Runs with optB88-vdW in VASP 6.6.1 are used to find the biaxial strain in the (0001) plane at which the density of TaS2 (R3m) equals 6.742 g/cm³ within 0.020 g/cm³. Calculations are available only at the following settings: -2, -1, 0, +1 and +2 %.

The search begins at 0 %, with a result of 6.854 g/cm³. The value so far is too high. Since stretching a crystal usually lowers its density, the next run moves to +1 %, which gives 6.740 g/cm³. The result is close enough to the target of 6.742 g/cm³, and the search stops here. Between the runs, an interpolation places 6.742 g/cm³ at about +0.98 %.